## Finding a crystal with a chosen ionisation energy among films with (110) faces

The ionisation energy should be 2.999 eV, within 0.100 eV. Candidates: 13 films with (110) faces, calculated in turn with LDA in VASP. The crystal structures had been relaxed with PBEsol before these calculations. The candidates and their band gaps, as found in earlier calculations, are as follows.

```
candidate,crystal structure,film,band gap (eV)
Mg5Zn5Te6S4(110),–,"11 Å, S at the surface",1.420
HfTiO4(110),Pmc2_1,3.6 Å,3.724
Cs3I2Br(110),P4/mmm,12.5 Å,3.485
Cu4SO(110),P-43m,6.4 Å,0.632
SiGe(110),zinc blende,"7.9 Å, H-capped",1.145
SiO2(110),–,"11 Å, O at the surface",3.603
Si3SeO5(110),–,"11 Å, Se at the surface",2.378
CdCN2(110),I-42d,13.8 Å,2.077
InN(110),zinc blende,7.1 Å,0.619
CaH2(110),fluorite,11.4 Å,0.378
MgO(110),rock salt,14.9 Å,2.147
Y2Si2O7(110),C2/m,16.1 Å,4.157
NaPN2(110),I-42d,7.0 Å,2.848
```

In earlier results for films with (110) faces, band gap and ionisation energy mostly rise together: a larger band gap goes with a higher ionisation energy. The next candidate is chosen on that basis.

The first candidate is SiGe(110). Its ionisation energy comes out as 4.696 eV. Above target. Next is CaH2(110), with a smaller band gap of 0.378 eV: 3.033 eV. This crystal is the one that was looked for, and the search ends.